Candidates among crystals of space group P4/mmm with a prescribed mean nearest-neighbour distance

Sought: a crystal among 14 crystals of space group P4/mmm whose mean nearest-neighbour distance is 2.66 Å, within 0.03 Å. The mean nearest-neighbour distance is obtained with PET-OMat-S in UPET 0.3.1, for one candidate at a time. The following table gives the known mean atomic mass of each candidate.

```
candidate   mean atomic mass (u)
BaZrFe2O6                  43.62
MgSnTeS                    75.67
In2Cu                      97.73
K2FeAgH6                   24.80
LuGa2Pt                   127.37
CoRu                       80.00
Ba2TaRuO6                  65.27
TaAl                      103.97
ZnCdPt2                   141.99
Al4Ni2AgRu                 54.28
Nb5WMo4                   103.22
AlNi2Ge                    54.25
MoSeO2                     51.73
Fe5Pd3Rh2                  80.43
```

The choice was guided by earlier results for crystals of space group P4/mmm, in which the mean nearest-neighbour distance is mostly larger where the mean atomic mass is higher.

BaZrFe2O6 is calculated first. A mean nearest-neighbour distance of 2.10 Å is obtained. A crystal with a higher mean atomic mass is required, as the last value is too low. In2Cu, whose mean atomic mass is 97.73 u, yields 2.78 Å. A straight line through the last two results puts the target at a mean atomic mass of about 88.18 u. Of the remaining candidates, Fe5Pd3Rh2 comes closest (80.43 u), and it gives 2.65 Å. The target of 2.66 Å is matched within the tolerance by this crystal, and the search was closed after three runs.